Goal of this workflow: a density of 7.693 g/cm³ (within 0.005 g/cm³) for ZrHf2GeO8 (P2/m), reached by adjusting the biaxial strain in the (001) plane. Each run is an r2SCAN calculation in VASP. The set of settings that can be run is fixed to -1.5, -1, -0.5 and 0 %.

Our first setting is -1.5 %, which gives 7.726 g/cm³.
The current result is too high. It is known that stretching a crystal usually lowers its density, so the search continues with -1 %. This gives 7.694 g/cm³.
The result falls within the tolerance, which completes the search.